**Search over strain along [100] under uniaxial stress for a target volume per atom of Cu3AuGe4 (P2/m)**

The aim was to find the strain along [100] under uniaxial stress at which the volume per atom of Cu3AuGe4 (P2/m) reached 17.18 Å³, within 0.02 Å³. This was determined by calculations with PET-OMat-S in UPET 0.3.1. Runs were possible only at the following settings: -3, -1.5, 0, +1.5 and +3 %.

Starting at −3 %, the calculation gave a value of 16.85 Å³.

The current value was too low, and because stretching a crystal usually gives it more volume, the search turned to the side this implied. At 0 % the result was 17.02 Å³.

From a linear estimate based on the last two runs, the target was expected at about +2.8 %. The next run, at +3 %, gave 17.17 Å³.

The value was within the tolerance, so the search concluded after three runs.